We searched 12 crystals of two elements for a mean nearest-neighbour distance of 1.9616 Å within 0.0200 Å, calculating one candidate at a time with SevenNet-l3i5 in SevenNet 0.13.0. Each candidate with its known mean atomic mass:

```json
[
  {"candidate": "NbW", "structure": "Cmmm", "mean atomic mass (u)": 138.37},
  {"candidate": "Hf2S", "structure": "P6_3/mmc", "mean atomic mass (u)": 129.68},
  {"candidate": "PtTe", "structure": "NiAs type", "mean atomic mass (u)": 161.34},
  {"candidate": "Ge5Sn3", "structure": "P-43m", "mean atomic mass (u)": 89.91},
  {"candidate": "Fe3Ni", "structure": "Fm-3m", "mean atomic mass (u)": 56.56},
  {"candidate": "Co5Rh", "structure": "C2/m", "mean atomic mass (u)": 66.26},
  {"candidate": "Ni3Pd", "structure": "Pmmn", "mean atomic mass (u)": 70.62},
  {"candidate": "Si4Ge", "structure": "C2/m", "mean atomic mass (u)": 36.99},
  {"candidate": "AlPd3", "structure": "Cu3Au type", "mean atomic mass (u)": 86.56},
  {"candidate": "Cu7Ag", "structure": "P-6m2", "mean atomic mass (u)": 69.09},
  {"candidate": "Pt2Si", "structure": "Pnma", "mean atomic mass (u)": 139.41},
  {"candidate": "Nb2O5", "structure": "Cmmm", "mean atomic mass (u)": 37.97}
]
```

Among crystals of two elements, a higher mean atomic mass has mostly gone with a larger mean nearest-neighbour distance in earlier results. The choice follows this.

1. First up is Hf2S: 2.6294 Å.
2. Above the target, hence Nb2O5 next, whose mean atomic mass of 37.97 u is lower. Result: 1.9608 Å.

That is within tolerance. This crystal is the one looked for, and the search ends.